### Selecting from crystals of three elements by band gap

The target is a band gap of 2.5 eV within 0.1 eV. Candidates are 12 crystals of three elements, calculated successively with HSEsol+SOC in the unnamed plane-wave code. The underlying crystal structures were obtained by relaxation with PBEsol.

Already known for all candidates is the mean atomic mass, shown below.

```
candidate  structure  mean atomic mass (u)
Ag2AuSn         P3m1                 132.9
CdPbO2        P4/mmm                  87.9
GaAlP2          P3m1                  39.7
ScGaN2          R-3m                  35.7
ScAlN2          R-3m                  25.0
In2AsP         P-4m2                  83.9
TiTa3N2         P3m1                 103.1
GaAlN2          P3m1                  31.2
GaAlSb2         P3m1                  85.1
Cu2AuSn         P3m1                 110.7
Ta3MoN2         P3m1                 111.1
ScBN2           R-3m                  20.9
```

Earlier results for crystals of three elements show that a higher mean atomic mass mostly goes with a smaller band gap, which guides the choice. The first candidate, TiTa3N2, gives 0.0 eV. The result falls short of the target. Next is GaAlN2, with a lower mean atomic mass of 31.2 u, which yields 4.1 eV. To lower the result, the next candidate has a higher mean atomic mass: In2AsP at 83.9 u, yielding 0.7 eV. Too low. A lower mean atomic mass is needed, so ScGaN2 (mean atomic mass 35.7 u) is calculated, giving 2.6 eV. This crystal is the one sought, and the search ends.